## Finding the biaxial strain in the (0001) plane at which Cd4Te2SeS (P3m1) reaches a target volume per atom

At which biaxial strain in the (0001) plane does the volume per atom of Cd4Te2SeS (P3m1) come to 30.3 Å³, within 0.1 Å³? This was determined from r2SCAN calculations in GPAW 26.7.0. Only the settings -1.5, -0.75, 0, +0.75 and +1.5 % are accessible in the present set of runs.

The first run, at −0.75 %, gives 30.6 Å³. At this stage the result was too high. It is known that stretching a crystal usually gives it more volume, so −1.5 % was chosen next, giving 30.3 Å³. No further settings were tried, as this value falls within the tolerance. The search thus required two runs.